The question here is which share of Te replaced by Se brings the formation energy of Cd2Pb3Te5 (C2/m) to -0.6012 eV/atom within 0.0100 eV/atom. It is answered with r2SCAN calculations in GPAW 26.7.0. The choice is limited to 0, 20, 60, 80 and 100 %, because runs were possible only at these settings.

Starting at 100 % gives a value of -0.6450 eV/atom.

With the first run at the limit of the range and its value too low, only the settings on the far side were left to try. 80 % came next and gave -0.5968 eV/atom. This is within the tolerance, so the search ended after two runs.